Matching a required ionisation energy among films with (10-10) faces

Task: find which of 8 films with (10-10) faces has an ionisation energy of 5.143 eV, within 0.100 eV. Ionisation energy is calculated one candidate at a time with r2SCAN in VASP 6.6.1.

Earlier calculations give the band gap for each candidate:

| candidate | crystal structure | film | band gap (eV) |
|---|---|---|---|
| ScAl2GaO6(10-10) | P-3m1 | 8.2 Å | 3.023 |
| Mg3Zn2CdTe6(10-10) | P31m | 20.1 Å | 2.218 |
| Li2SnF6(10-10) | P-31m | 8.7 Å | 6.532 |
| CsICl2(10-10) | R-3m | 7.2 Å | 2.511 |
| GaSiO3(10-10) | P-31m | 8.1 Å | 3.758 |
| ZnTe(10-10) | P6_3mc | 7.4 Å | 1.869 |
| GaSb(10-10) | wurtzite | 11.2 Å | 0.633 |
| AlP(10-10) | wurtzite | 13.4 Å | 2.084 |

In earlier results for films with (10-10) faces, the band gap and the ionisation energy mostly rise together. A candidate with a larger band gap is therefore expected to have a higher ionisation energy.

The search starts with GaSiO3(10-10): ionisation energy is 7.743 eV.

The value is too high. GaSb(10-10), whose band gap is smaller at 0.633 eV, gives 4.667 eV.

ZnTe(10-10) follows, chosen for its larger band gap of 1.869 eV. Result: 5.410 eV.

Search closed without a match after three runs. The results so far and the search rule indicate that the wanted crystal should have a band gap between 0.633 eV and 1.869 eV. None of the untried candidates falls in that interval. Closest result: ZnTe(10-10), at 5.410 eV.